## Screening crystals that contain tungsten for a prescribed density

The aim is to find, among 12 crystals that contain tungsten, a crystal whose density is 12.797 g/cm³ within 0.300 g/cm³. Each candidate is calculated in turn with PBEsol in VASP 6.6.1. The table gives the known mean atomic mass for every candidate.

\begin{tabular}{lrr}
\hline
candidate & structure & mean atomic mass (u) \\
\hline
VW2Si3Ge3 & I4mm & 80.1 \\
WSiO4 & Cmmm & 46.0 \\
TiW3 & Cmmm & 149.8 \\
Ni2W3 & Immm & 133.8 \\
ZrAg2WO6 & R-3 & 58.7 \\
NbW2Si3Ge3 & I4mm & 84.7 \\
TaWSi4 & C2/m & 79.5 \\
AlW2C & R-3m & 101.7 \\
TaVW2O8 & Cmm2 & 60.6 \\
WMoO6 & P4/nmm & 47.0 \\
TcW3 & Pm-3n & 162.1 \\
MgW2O6 & P-31m & 54.2 \\
\hline
\end{tabular}

For crystals that contain tungsten, earlier results link the mean atomic mass to the density. Those with a higher mean atomic mass mostly have a higher density. The search makes use of this trend.

Candidate 1 is MgW2O6. Its density is 8.098 g/cm³. Too low a result calls for a higher mean atomic mass. The candidate AlW2C, at 101.7 u, gives 12.899 g/cm³. This crystal meets the target within the tolerance. The search is complete.